Goal: a Fermi velocity of 9.703 ×10⁵ m/s for TaC (rock salt), within 0.008 ×10⁵ m/s, set by pressure. All runs are TPSS calculations in VASP 6.6.1. Permitted settings for the runs are 0, 2.5, 5 and 7.5 GPa. Intermediate values are not available.

Starting at 0 GPa gives 9.592 ×10⁵ m/s.

The opening run at the end of the available range fell short of the target. With one side excluded, 5 GPa is tried next. It gives 9.704 ×10⁵ m/s. This is close enough to 9.703 ×10⁵ m/s. The search is complete.